The aim is to find the pressure that gives CuPt (R-3m) a change in volume per atom of −2.37 %, to within 0.30 %. We run calculations with PBE in SIESTA to find it. Only the following settings are possible for the runs: 5, 10, 15 and 20 GPa.

We start at 10 GPa. The result is −4.49 %. The result is too low. One run is not enough to show the direction. So we also run at 15 GPa, which gives −6.25 %. A straight line through the last two runs reaches the target at about 4.0 GPa. The nearest setting we can use is 5 GPa. It gives −2.30 %. That is close enough to the target of −2.37 %. The search stops here.